# Finding a crystal with a chosen minimum direct gap among crystals that contain gallium

The task is to pick from 13 crystals that contain gallium the one whose minimum direct gap comes within 0.10 eV of 4.66 eV. Calculations with G0W0@PBE in VASP are run for one candidate at a time. We start from structures that had already been relaxed with PBEsol. For each candidate we already know the mean atomic mass, as shown in the following table.

| candidate | mean atomic mass (u) |
|---|---|
| GaAlP2 (Pmc2_1) | 39.7 |
| Sc2GaN3 (P-3m1) | 33.6 |
| Ga2InAsP2 (Imm2) | 65.2 |
| Al2GaInO6 (P-3m1) | 33.5 |
| AlGaBAs3 (P3m1) | 55.4 |
| AlGaCu2O4 (P2/m) | 36.0 |
| Al4Ga2As5P (Cm) | 54.4 |
| Ga2BP3 (P3m1) | 40.5 |
| Ga3AlN4 (P3m1) | 36.5 |
| InGaZnO4 (R3m) | 44.8 |
| AlGa2As3 (I-4m2) | 65.2 |
| YGaN2 (P-4m2) | 46.7 |
| Al5GaN6 (P31m) | 24.1 |

Earlier results for crystals that contain gallium show that mean atomic mass and minimum direct gap mostly move in opposite directions, so that a higher mean atomic mass tends to go with a smaller value of minimum direct gap. We use this to guide the choice among the candidates.

We start with AlGaCu2O4, for which the calculation gives 2.66 eV. This is too low, so we turn to a crystal with a lower mean atomic mass: Al5GaN6, whose mean atomic mass is 24.1 u. It gives 5.33 eV. This is too high, so we turn to a crystal with a higher mean atomic mass: Al2GaInO6, whose mean atomic mass is 33.5 u. It gives 4.71 eV. The result meets the condition, so this is the crystal sought, found after three runs.